The aim is to find the strain along [010] under uniaxial stress for which ZrGeO4 (P2_1/m) has a minimum direct gap of 3.870 eV, to within 0.007 eV. Calculations with PBE, carried out in GPAW 26.7.0, serve this purpose. The set of permitted settings comprises -2, -1, 0, +1 and +2 % and nothing beyond these.

An initial calculation at -2 % yields 3.753 eV. The search began at the edge of the range of settings, where the computed value proved too low. All remaining candidates lie on a single side, and among them 0 % is examined next, with a result of 3.874 eV. With 3.874 eV at 0 %, the target is reached. The search thus concluded after two runs.